To find out at which pressure the volume per atom of VCrSe4 (Imma) equals 20.7 Å³ within 0.1 Å³, a series of MACE-MPA-0 runs was made in MACE. We only have calculations at 0, 0.5, 1 and 2 GPa, so those are the settings to choose from.

The search begins at 0 GPa, with a result of 21.3 Å³. So far the result is too high. We know that pressure lowers the volume per atom, so the search moves to 0.5 GPa. That run gives 21.0 Å³.

The last two points, joined by a straight line, hit the target at about 1.00 GPa. At 1 GPa, the nearest setting on offer, the result is 20.7 Å³. That result is within the tolerance, which ends the search.

Here are all the runs described above, in the order they were made.

| pressure (GPa) | volume per atom (Å³) |
|---|---|
| 0 | 21.3 |
| 0.5 | 21.0 |
| 1 | 20.7 |